**Locating a given electron affinity among films with (110) faces that contain chlorine**

A search was made among 9 films with (110) faces that contain chlorine for an electron affinity of 1.19 eV, within 0.10 eV, with each candidate calculated in turn using HSE06@PBE in GPAW. Structural relaxation had been carried out separately, with PBE, prior to these calculations. Values of the band gap for each candidate were available from earlier calculations and are listed in the following table.

| candidate | crystal structure | film | band gap (eV) |
|---|---|---|---|
| NaCl(110) | rock salt | 16.1 Å | 5.611 |
| NaLiCl2(110) | – | 8 Å, Li at the surface | 5.828 |
| CsTlICl(110) | P4mm | 7.0 Å | 4.029 |
| Cs2PbCl6(110) | Fm-3m | 3.8 Å | 2.910 |
| KCl(110) | CsCl type | 10.9 Å | 5.441 |
| BaCl2(110) | – | 10 Å, Ba at the surface | 6.031 |
| CsKSnCl6(110) | F-43m | 11.2 Å | 3.954 |
| KNaCl2(110) | – | 8 Å, K at the surface | 5.582 |
| CsRbPtCl6(110) | F-43m | 14.7 Å | 3.307 |

In earlier results for films with (110) faces that contain chlorine, crystals whose band gap was larger mostly had a smaller electron affinity. Candidates were chosen with this in mind.

The search began with NaCl(110), which gave an electron affinity of 1.70 eV. As the value exceeded the target, the next candidate was BaCl2(110), whose band gap was larger at 6.031 eV. The result was 1.20 eV. The crystal was therefore the one sought, and the search concluded.